This search identifies, among 12 crystals of two elements, a crystal whose band gap equals 2.296 eV within 0.100 eV, calculating one candidate at a time (mBJ, VASP). All crystal structures had been relaxed with r2SCAN+D3(BJ) prior to these calculations.

Each candidate's mean atomic mass is available beforehand:

| candidate | structure | mean atomic mass (u) |
|---|---|---|
| Se2C | Pnma | 57 |
| Se2C | rutile | 57 |
| Te2C | rutile | 89 |
| CS2 | rutile | 25 |
| CO2 | Pnma | 15 |
| Te2C | Pnma | 89 |
| HgS | Pnma | 116 |
| AuCl3 | P2_1/c | 76 |
| ZrSe2 | CdI2 type | 83 |
| HgSe | Pnma | 140 |
| Bi2O3 | Fd-3m | 93 |
| SeC | Pnma | 45 |

Guided by earlier results, in which crystals of two elements with a higher mean atomic mass mostly show a smaller band gap, the search proceeds accordingly.

1. For CS2, the first candidate, the band gap is 3.587 eV.
2. Since the value lies above the target, we turn to SeC, whose mean atomic mass is higher at 45 u. It gives 3.232 eV.
3. A straight line through the last two results puts the target at a mean atomic mass of about 98 u. Of the remaining candidates, Bi2O3 (93 u) comes nearest and gives 3.754 eV.
4. Against the rule of thumb, the value for Bi2O3 moved away from the target. The mean atomic mass is therefore only a partial guide, and the search proceeds. To lower the result, the next candidate has a higher mean atomic mass: HgS at 116 u, yielding 2.232 eV.

This crystal fulfils the requirement, and the search is complete after four runs.